## Crystals that contain tantalum: selection of a candidate by shear modulus

Among 12 crystals that contain tantalum, one with a shear modulus within 4 GPa of 32 GPa is sought. Calculations are performed with PET-OMAD-S in UPET for a single candidate at a time. The table below lists the formation energy of the candidates, taken from earlier calculations.

| candidate | structure | formation energy (eV/atom) |
|---|---|---|
| TaWMo2 | Cmm2 | -0.0414 |
| TiTa2Al8Mo | Imm2 | -0.2688 |
| ZrTa3Al2C2 | P3m1 | -0.6220 |
| HfTaV2N4 | P3m1 | -1.3670 |
| Ta2NbMoC4 | Cm | -0.4840 |
| TaV2WCN3 | P3m1 | -0.8320 |
| Ti3Ta2Al11 | P4mm | -0.3481 |
| TaNbCN | P4/mmm | -0.8984 |
| TaW3 | P2/m | -0.0517 |
| TaWGe2 | R-3m | 0.4157 |
| TaNb4N5 | R-3m | -1.1697 |
| Ta3NbRu4Sb4 | P-43m | -0.3684 |

Since earlier results for crystals that contain tantalum show a lower shear modulus mostly where the formation energy is higher, the candidates are chosen with this in view. ZrTa3Al2C2 is calculated first. Its shear modulus is 110 GPa. Since the result is too high, the search moves to a higher formation energy. The candidate TaWMo2, whose formation energy is -0.0414 eV/atom, gives 88 GPa. This is too high, so a crystal with a higher formation energy is taken next. The choice is TaWGe2, with a formation energy of 0.4157 eV/atom, and it gives 34 GPa. The search among the crystals is therefore complete, with this crystal meeting the target of 32 GPa.